Finding the pressure that gives Ag3Au7Sn2Bi3 (P3m1) a target density

At which pressure does the density of Ag3Au7Sn2Bi3 (P3m1) reach 12.46 g/cm³, within 0.04 g/cm³? We answer this with PET-OMat-S calculations in UPET. We can only run the calculation at the following settings: 0, 1.5, 3, 4.5 and 6 GPa.

Our first calculation is at 0 GPa. It gives 12.01 g/cm³. So far the result is too low. We know that pressure raises the density, and this tells us which side to move to. The next setting is 1.5 GPa, and it gives 12.26 g/cm³. A linear estimate from the last two runs puts the target near 2.7 GPa. We run at 3 GPa, the closest available setting, and get 12.48 g/cm³. That is within the tolerance, and the search ends here.